Tuning the density of GeSnSeS (R3m) through the pressure

To find the pressure for which the density of GeSnSeS (R3m) equals 6.17 g/cm³ within 0.03 g/cm³, we run a series of PBEsol calculations in the unnamed code. The choice is restricted to the settings 0, 2, 4 and 8 GPa, since runs are possible at these values only.

The first run, at 2 GPa, gives 5.71 g/cm³. It is well established that pressure raises the density. With the current value too low, the sensible next choice is 8 GPa, and it yields 6.17 g/cm³. With the result inside the tolerance around the target of 6.17 g/cm³, the search is complete.